I wanted to find out which of 13 crystals that contain bromine had a density of 3.96 g/cm³, within 0.08 g/cm³. The candidates were calculated one at a time with PBEsol in the unnamed code.

For all candidates, the mean atomic mass was already available, as shown in the table.

```
candidate,mean atomic mass (u)
Cs2Cd2Br3Cl3 (Pmm2),83.7
Na2BrF (R-3m),36.2
CsGeBr3 (R3m),89.1
Cs2Pb2Br3Cl3 (P-4m2),102.6
Cs3RbPb4Br12 (Pm),113.6
CaHgBr3 (R3c),96.1
RbPbBr3 (Pnma),106.5
Cs4ZrHfI7Br5 (P1),116.1
InBr (Cmcm),97.4
CsKAg4IBrCl4 (Pm),79.3
K4BrCl3 (R-3m),42.8
Rb4Br3Cl (Im-3m),77.1
KBrO3 (R3m),33.4
```

Since earlier results for crystals that contain bromine mostly paired a higher mean atomic mass with a higher density, this was used to decide which candidate to try.

1. First, K4BrCl3 was calculated, giving a density of 2.25 g/cm³.
2. Because the result was too low, the search turned to a higher mean atomic mass. CaHgBr3, with a mean atomic mass of 96.1 u, gave 5.03 g/cm³.
3. A straight line through the last two results put the target at a mean atomic mass of about 75.6 u. Of the remaining candidates, Rb4Br3Cl came closest, with 77.1 u, and it gave 3.91 g/cm³.

The result was within the tolerance, so this crystal was the one looked for.